**Searching over pressure for a target minimum direct gap in Sn2SeS3 (P3m1)**

The task is to find the pressure at which Sn2SeS3 (P3m1) has a minimum direct gap of 0.711 eV. A result within 0.008 eV counts. We use LDA in FLEUR. Keep in mind where the structures come from. They were relaxed earlier with PBE+D3(BJ). The answer must come from the settings we can actually run. Those are 0, 1, 2 and 4 GPa, and only those.

Run one, at 2 GPa, gives 0.780 eV. Too high. We need a second point to see which way the value moves. At 1 GPa it is 0.823 eV.

From a straight line through the last two results, we expect the target near 3.6 GPa. The nearest setting on offer is 4 GPa. There we get 0.713 eV. This is close enough to the target of 0.711 eV. We stop here.

All runs are collected in the following table. They appear in the order in which they were done.

| pressure (GPa) | minimum direct gap (eV) |
|---|---|
| 2 | 0.780 |
| 1 | 0.823 |
| 4 | 0.713 |